### Finding a crystal with a given elastic constant C11 among crystals that contain barium

We look for a crystal with an elastic constant C11 of 260 GPa, within 9 GPa, among 9 crystals that contain barium. Each candidate is calculated separately with SevenNet-l3i5, using SevenNet.

Earlier calculations provide the formation energy for every candidate. These values are collected in the following table.

\begin{tabular}{lr}
\hline
candidate & formation energy (eV/atom) \\
\hline
BaSrTa2O6 (P4/mmm) & -2.8668 \\
BaSrIN (R3m) & -1.1219 \\
BaZn4Si3 (P4/mmm) & -0.1754 \\
Ba2CeNbO6 (P4/mmm) & -2.9234 \\
Ba2TiRuO6 (P4/mmm) & -2.4028 \\
Ba3PbO (Pm-3m) & -1.3961 \\
BaSrTiSnO6 (I-4) & -2.6516 \\
Ba3TiSn2O9 (P-3m1) & -2.4923 \\
BaTiSe3 (P3m1) & -1.2223 \\
\hline
\end{tabular}

The search is guided by a trend seen in earlier results for crystals that contain barium, where a higher formation energy mostly comes with a lower elastic constant C11. We begin with BaSrIN, for which the calculation gives 59 GPa. The value is below the target. The next candidate therefore has a lower formation energy: BaSrTa2O6, at −2.8668 eV/atom, gives 344 GPa. Joining the last two results with a straight line points to a formation energy of about −2.3525 eV/atom. Among those still untried, Ba2TiRuO6 (−2.4028 eV/atom) is nearest, and its result is 252 GPa. That value is close enough to the target of 260 GPa, so this crystal is the one sought.